Finding the thickness of a film with (100) faces that gives GaAlAs2 (P-4m2) the required band gap

The question is at which thickness of a film with (100) faces the band gap of GaAlAs2 (P-4m2) reaches 0.849 eV, within 0.020 eV. We answer it with PBE calculations in VASP. Only the settings 6.1, 10.2, 14.3 and 18.3 Å can be used here, so any value in between has to be judged from these runs.

A first calculation at 18.3 Å returns 0.939 eV. Starting from an extreme setting, the first result was too high. Settings on that side are exhausted by definition, so we move inward to 10.2 Å. The result there is 0.800 eV. The target lies between the results at 10.2 Å and 18.3 Å, so the next run is at 14.3 Å, between the two. It gives 0.843 eV. That meets the target within the tolerance, which ends the search after three runs.